Which of these 13 crystals that contain nickel has a density of 12.337 g/cm³, within 0.300 g/cm³? We calculate the density one candidate at a time with SevenNet-0 in SevenNet. For guidance we have the mean atomic mass of all candidates, as follows:

| candidate | structure | mean atomic mass (u) |
|---|---|---|
| Ni3Bi2S2 | C2/m | 94 |
| NiCu2Pt | P3m1 | 95 |
| Ni4SiGe | P-6m2 | 56 |
| NiW3 | Fm-3m | 153 |
| MnFeNi | Cm | 56 |
| CaNiGe | P4/nmm | 57 |
| CoNiCu4Sn2 | C2/m | 76 |
| LaNi2SiGe | I4mm | 71 |
| NiPdAs | P-62m | 80 |
| K2CoNiO4 | P-3m1 | 32 |
| LaNiSi2 | Cmcm | 63 |
| CoNiCuRu | I-4m2 | 71 |
| MnAl2Ni | P4/mmm | 42 |

We lean on earlier results for crystals that contain nickel, in which a higher mean atomic mass mostly goes together with a higher density.

1. The search opens with MnFeNi. Its density is 8.809 g/cm³.
2. The result is below the target, so the next pick has a higher mean atomic mass. That is Ni3Bi2S2, with 94 u, and it gives 8.446 g/cm³.
3. Contrary to the rule of thumb, Ni3Bi2S2 took us further from the target. Clearly the mean atomic mass doesn't decide everything, and the search goes on. Since we fell short, the next candidate is NiW3, whose mean atomic mass is higher at 153 u. It comes out at 16.849 g/cm³.
4. To bring the value down to the target, we chose a crystal with a lower mean atomic mass, namely NiCu2Pt at 95 u. The result is 12.335 g/cm³.

With that, we have found the crystal we wanted, and no further candidates need checking.